We look for the biaxial strain in the (001) plane that brings the mean nearest-neighbour distance of HfTiSiC (Pmn2_1) to 2.243 Å, within 0.004 Å, using PET-OMAD-S calculations in UPET. The accessible settings are limited to -2.4, -1.2, 0, +1.2 and +2.4 %.

First run: 0 %, giving 2.223 Å.

So far the value is too low, and stretching a crystal usually moves its atoms apart. Hence the next run uses +1.2 %. Result: 2.241 Å. This matches the target of 2.243 Å within the tolerance, so the search ends after two runs.